Looking for the share of Al replaced by In that puts the lattice parameter c of GaAlN2 (P3m1) at 5.3571 Å to within 0.0200 Å, using WC calculations in SIESTA. The available settings are limited to 0, 33.3, 66.7 and 100 %, and the answer must be sought among these.

At 33.3 % the first run comes out at 5.2213 Å.

That falls short, but one run isn't enough to pick a direction. At 66.7 % we get 5.3580 Å.

That is within the tolerance, so the search stops here after two runs.

By interpolation between runs, 5.3571 Å exactly would sit at about 66.5 %.